Here I looked for the biaxial strain in the (100) plane that gives FeNi2Pt (Pmma) a volume per atom of 12.2 Å³, allowing a deviation of 0.1 Å³. All runs used PET-OMat-S in UPET 0.3.1. One thing to be aware of is that the setting cannot be varied freely. Runs are possible at -1.5, 0, +1.5 and +3 % and at no other values.

A first run at 0 % gives 12.4 Å³. The current result is too high, and stretching a crystal usually gives it more volume. Putting those two together, the next setting to try was −1.5 %. It gave 12.2 Å³. That is within the tolerance, so the search stops here.